### Ca2ZnCl2O2 (I4/mmm): pressure required for a specified lattice parameter c

For Ca2ZnCl2O2 (I4/mmm), the pressure is varied until the lattice parameter c reaches 13.575 Å within 0.050 Å. All runs use PET-OMAD-S in UPET. Calculations can be performed at 0, 5, 10 and 15 GPa only.

The first run, at 5 GPa, gives 13.910 Å. The result is too high, and because pressure usually shortens the lattice parameters, the search moves to 10 GPa. This run gives 13.603 Å. That lies within the tolerance, which ends the search.